The task is to find the biaxial strain in the (0001) plane that gives PtS2 (CdI2 type) a mean nearest-neighbour distance of 2.389 Å, to within 0.001 Å. The runs use LDA in SIESTA 5.4.2. Calculations are available only at the following settings: -1.6, -0.8, 0, +0.8 and +1.6 %.

At 0 %, the result is 2.382 Å. So far the result is too low. It is known that stretching a crystal usually moves its atoms apart. The search therefore continues with +0.8 % and obtains 2.389 Å. This lies within the tolerance of the target, so the search ends after two runs.